# Selecting from crystals that contain titanium by density

One at a time, 11 crystals that contain titanium are calculated with PBE in ABINIT 10.8.3 until one has a density of 6.38 g/cm³, within 0.20 g/cm³. The table lists the known mean atomic mass of every candidate.

| candidate | mean atomic mass (u) |
|---|---|
| TiAl2PbO6 (I-42m) | 40.50 |
| Ti2NbGe6 (C222) | 69.38 |
| HfTiSn2O8 (P3m1) | 49.31 |
| ZrTiO4 (Pnc2) | 33.85 |
| TiC (P6_3/mmc) | 29.94 |
| TiAlWC (R3m) | 67.67 |
| Ba2TiSnO6 (Pmm2) | 53.72 |
| ZrTiC2 (P4/mmm) | 40.78 |
| TiTaGaO6 (P4_2nm) | 43.84 |
| HfTiC2 (P4/mmm) | 62.59 |
| Zr2TiSnO8 (I-4m2) | 39.75 |

In earlier results for crystals that contain titanium, mean atomic mass and density mostly rise together, a higher mean atomic mass coming with a higher density. The next candidate is chosen accordingly. For TiC, the first candidate, the density is 4.10 g/cm³. That is too low, so a crystal with a higher mean atomic mass comes next: HfTiSn2O8, with 49.31 u. It gives 2.88 g/cm³. The step to HfTiSn2O8 went away from the target despite the rule of thumb. Since the mean atomic mass is not all that counts, the search goes on. Since the result was too low, the search moved to Ti2NbGe6, a crystal with a higher mean atomic mass of 69.38 u. Its value was 7.09 g/cm³. By a straight line through the last two points, the target lies at a mean atomic mass near 66.00 u. The closest candidate left, TiAlWC at 67.67 u, yields 8.18 g/cm³. Moving to TiAlWC took the result away from the target, so the mean atomic mass is only a rough guide. The search goes on. With the result above the target, Ba2TiSnO6 is calculated next, as its mean atomic mass of 53.72 u is lower. This yields 6.37 g/cm³. This crystal is the one looked for, found after five runs.